The question here is which of the 11 crystals that contain manganese comes to a Young's modulus of 264 GPa, to within 10 GPa. Calculations are done one candidate at a time, with MACE-MPA-0 in MACE 0.3.16. Values of volume per atom from earlier calculations are listed for every candidate below.

```
candidate	structure	volume per atom (Å³)
Mn2Fe3Ni3Pt4	Amm2	13.39
MnFe2Ni7Pt2	Pmmm	12.21
VMn3Al2B4	Cm	9.34
Mn2ZnCdSe4	Pm	26.52
MnMoGe2	P2_1	14.87
Mn3AlCo4	Im-3m	11.79
TiMnSb2	P-3m1	21.08
NdMn6SiGe5	P-6m2	14.77
MnFe4Ni11	Cm	11.30
MnFe7B4	Cmm2	8.95
MnGe3TeSe3	P4/mmm	23.04
```

The choice was guided by earlier results for crystals that contain manganese: where the volume per atom is larger, the Young's modulus is mostly lower.

1. The search begins with Mn2ZnCdSe4, whose Young's modulus comes out at 40 GPa.
2. Too low. Moving to a smaller volume per atom, the search takes NdMn6SiGe5, at 14.77 Å³, which returns 191 GPa.
3. Taking the last two results as points on a straight line places the target at a volume per atom near 9.09 Å³. With 8.95 Å³, MnFe7B4 is the nearest remaining candidate. It gives 358 GPa.
4. On a linear estimate the target corresponds to a volume per atom of about 12.23 Å³. Among those left, MnFe2Ni7Pt2 lies closest with 12.21 Å³. Its result is 264 GPa.

The result lies within the tolerance, which makes this the crystal being looked for.